## A target maximum zone-centre phonon frequency without LO shift among crystals that contain magnesium

Among 9 crystals that contain magnesium, find one with a maximum zone-centre phonon frequency without LO shift of 383 cm⁻¹ to within 40 cm⁻¹. Each candidate needs its own PET-OMAD-S calculation in UPET.

Earlier calculations give the mean nearest-neighbour distance of each candidate. They are listed below.

| candidate | structure | mean nearest-neighbour distance (Å) |
|---|---|---|
| Mg3SeS2 | P3m1 | 2.46 |
| BaMg2Si2 | I4/mmm | 2.77 |
| MgZnP2C2 | Pmm2 | 1.90 |
| LaMg | CsCl type | 3.39 |
| Mg2Cd4Te3Se3 | P3m1 | 2.67 |
| MgPbC2N4 | C2/m | 1.52 |
| MgZn2Cu | P4/mmm | 2.60 |
| MgAgN | Pnma | 2.23 |
| Mg2CdSeS2 | Cmc2_1 | 2.48 |

Earlier results for crystals that contain magnesium show a pattern. Those with a larger mean nearest-neighbour distance mostly have a lower maximum zone-centre phonon frequency without LO shift. This guides our choice.

1. First up is MgZn2Cu, with a result of 243 cm⁻¹.
2. That is too low. So we pick a crystal with a smaller mean nearest-neighbour distance: Mg2CdSeS2, whose mean nearest-neighbour distance is 2.48 Å. It gives 341 cm⁻¹.
3. Drawing a straight line through the last two results suggests a mean nearest-neighbour distance of about 2.43 Å. Next is Mg3SeS2, which comes nearest with 2.46 Å. It returns 362 cm⁻¹.

So this crystal is the one sought. We stop here.